The question here is at which share of Si replaced by Ge the band gap of Si3SnO8 (C2) reaches 4.878 eV, within 0.040 eV. It is answered with HSE06@PBE calculations in GPAW. Before these calculations, each structure was relaxed with r2SCAN. For this question the available runs cover 0, 33.3, 66.7 and 100 % only.

The opening run is made at 0 % and comes out at 5.508 eV. Too high at the extreme setting, so the next run moves inward. At 33.3 % the result is 5.137 eV.

A linear estimate from the last two results puts the target near 57 %, so the next run is at 66.7 %, the closest setting available, and gives 4.865 eV. The result lies within the allowed deviation from the target, so the search ends after three runs.